Among 9 films that contain potassium, I searched for one with an electron affinity of 2.9 eV, within 0.1 eV. The calculations used HSE06@PBE in GPAW, one candidate per run. The structures were not relaxed with the method used here. That step was done with PBE. From earlier calculations we have the band gap for each candidate:

```
candidate        crystal structure                   film  band gap (eV)
CsKF2(110)                  P4/mmm                  8.8 Å            6.2
KInTe2(101)                 I4/mcm                 11.4 Å            2.0
K2Pb2SbP(11-20)               P3m1                  4.4 Å            1.3
KSbS2(001)                    C2/c                  8.9 Å            2.2
RbKCl2(110)                 P4/mmm                 16.4 Å            6.0
KBr(001)                 rock salt                 10.1 Å            5.4
K2SiF6(110)                  Fm-3m                  8.8 Å            8.8
RbKS(111)                        –  9 Å, K at the surface            2.8
K2PdCl6(111)                 Fm-3m                  5.7 Å            2.7
```

The choice was guided by earlier results for films that contain potassium. In those, a larger band gap mostly came with a smaller electron affinity.

The first candidate is CsKF2(110). Its electron affinity comes out as 0.7 eV. This falls short. KSbS2(001) has a smaller band gap, 2.2 eV, so I tried it next. It gives 3.0 eV. That matches the target of 2.9 eV. The search ends with this crystal, after two runs.